### Selecting by elastic constant C44 among crystals that contain hafnium

My question here is which of 12 crystals that contain hafnium reaches an elastic constant C44 of 200 GPa, with a tolerance of 7 GPa. I answered it by calculating candidates one after another with HSE06 in the unnamed code. I begin with the formation energy of the candidates, known from earlier calculations and given in the table below.

| candidate | structure | formation energy (eV/atom) |
|---|---|---|
| HfMoSi | P-62m | -0.6680 |
| HfMoSi2C4 | P3m1 | 0.1056 |
| MgHfF6 | R-3 | -3.8950 |
| HfZn3Al3 | R-3m | -0.1662 |
| HfV3C4 | Pm-3m | -0.5067 |
| HfTa2SiC4 | P3m1 | -0.0648 |
| Hf2AlN | R-3m | -1.0604 |
| ZrHfAl4 | F-43m | -0.5512 |
| ScHfAl | P4/nmm | -0.2327 |
| HfNb3CN3 | Pm-3m | -1.1358 |
| HfMnIrGe | F-43m | -0.2833 |
| Hf3C2N | I4/mmm | -1.3615 |

To choose among the candidates, I rely on a trend seen in earlier results for crystals that contain hafnium: where the formation energy is higher, the elastic constant C44 is mostly lower.

A first calculation, for HfMnIrGe, gives 110 GPa.

Since the value falls short of the target, the next candidate should have a lower formation energy. I chose Hf3C2N (-1.3615 eV/atom) and obtained 203 GPa.

This crystal is the one sought, and two runs were enough to find it.